Calculations with PET-OMAD-S in UPET locate the share of Hf replaced by Zr at which the density of HfO2 (P4_2/nmc) comes to 6.050 g/cm³, accepting a deviation of 0.200 g/cm³. We compute this quantity only at 0, 25, 50, 75 and 100 %.

Starting at 0 %, we obtain a value of 10.724 g/cm³. Because the first run sits at an extreme setting and its value exceeds the target, every remaining candidate lies on one side. The next run uses 25 % and yields 9.563 g/cm³. Moving further, to 75 %, gives 7.279 g/cm³, as the previous step went the right way but stopped short of the target. Since the step points in the right direction but is too small, the next run is at 100 %. It yields 6.155 g/cm³. This result lies within the tolerance, and the search ends.

The runs appear below in the sequence in which we performed them.

| share replaced (%) | density (g/cm³) |
|---|---|
| 0 | 10.724 |
| 25 | 9.563 |
| 75 | 7.279 |
| 100 | 6.155 |